## Finding the biaxial strain in the (010) plane that gives CaCO3 (Pnma) a target density

At what biaxial strain in the (010) plane does the density of CaCO3 (Pnma) reach 2.57 g/cm³, within 0.01 g/cm³? We answer this with PET-OMat-S calculations in UPET 0.3.1. Only -1, 0, +1 and +2 % can be used as settings for the runs.

A first calculation at -1 % yields 2.61 g/cm³. At this stage the value is too high. Given that stretching a crystal usually lowers its density, the next setting is 0 %, at 2.58 g/cm³. That is within the tolerance of the target, so the search stops here.